We need the pressure that brings the volume per atom of CuBSe2 (I-42d) to 16.7 Å³, within 0.1 Å³. Runs are made with SCAN in GPAW 26.7.0. Results can be obtained only for 0, 3, 6 and 12 GPa.

Start at 3 GPa. Result: 16.3 Å³.

The last result was too low. The next step follows because pressure lowers the volume per atom. It is 0 GPa, which gives 16.7 Å³. That meets the target of 16.7 Å³ within the tolerance. No further runs are needed.